## Tuning the volume per atom of Cs2SnI6 (Fm-3m) by varying the biaxial strain in the (110) plane

The question was at which biaxial strain in the (110) plane Cs2SnI6 (Fm-3m) would have a volume per atom of 46.76 Å³, to within 0.06 Å³. Calculations with PBE+D3 in CP2K were used to answer it. The only settings at which runs could be carried out were -1, -0.5, 0, +0.5 and +1 %.

The first setting tried was 0 %, and the result was 47.39 Å³. At this point the value was too high. From physics, stretching a crystal usually gives it more volume. Following this, -0.5 % was run next and gave 47.04 Å³. A linear estimate from the last two runs put the target at about -0.90 %. The closest setting available was -1 %, and the run there gave 46.78 Å³. This result was close enough to the target of 46.76 Å³, and the search was stopped after three runs.